## Finding the biaxial strain in the (11-20) plane at which InN (wurtzite) reaches a given maximum zone-centre phonon frequency without LO shift

The aim was to find the biaxial strain in the (11-20) plane at which the maximum zone-centre phonon frequency without LO shift of InN (wurtzite) reached 559 cm⁻¹, within 1 cm⁻¹. Calculations with SevenNet-l3i5+D3(BJ) in SevenNet were used to answer this. The workflow allowed runs at -1, -0.5, 0, +0.5 and +1 % and at no other settings.

Starting at +0.5 %, the calculated value was 563 cm⁻¹. The result was too high. With only one point, the direction was unknown, so -0.5 % was tried next, and it gave 570 cm⁻¹. Following a straight line through the last two points, the target was expected at about +1.07 %. The next run, at +1 %, gave 559 cm⁻¹. This was within the tolerance of the target, and the search ended after three runs.